Screening films that contain aluminium by band gap

We searched 8 films that contain aluminium for a band gap of 0.88 eV (tolerance 0.05 eV), calculating one candidate after another with PBE in VASP 6.6.1. For each candidate, the mean nearest-neighbour distance from earlier calculations is as follows:

| candidate | crystal structure | film | mean nearest-neighbour distance (Å) |
|---|---|---|---|
| AlGaB2N4(11-20) | P3m1 | 5.8 Å | 1.56 |
| Al2NiPt(100) | Pmn2_1 | 8.3 Å | 2.49 |
| Sc2AlN3(001) | Immm | 18.5 Å | 2.11 |
| Al5AsP4(11-20) | R3m | 7.8 Å | 2.36 |
| AlFe2W(110) | Heusler | 6.2 Å | 2.47 |
| TaAl2Ni(100) | I-4m2 | 3.8 Å | 2.54 |
| AlFe2Sn(110) | – | 8 Å, Sn at the surface | 2.56 |
| AlGa2P2N(100) | Imm2 | 7.3 Å | 2.13 |

The choice is guided by earlier results for films that contain aluminium: in these, a larger mean nearest-neighbour distance usually comes with a smaller band gap.

The search starts with AlFe2W(110), giving 0.00 eV. That is too low, so next is a crystal with a smaller mean nearest-neighbour distance: Sc2AlN3(001), at 2.11 Å. It gives 0.69 eV. Below the target, hence a smaller mean nearest-neighbour distance: AlGaB2N4(11-20), with 1.56 Å, gives 2.02 eV. The closest result was 0.69 eV, obtained for Sc2AlN3(001). That is not close enough, as the results and the guiding rule indicate a mean nearest-neighbour distance between 1.56 Å and 2.11 Å, and no candidate left untried lies in that range. The search therefore closes without a result.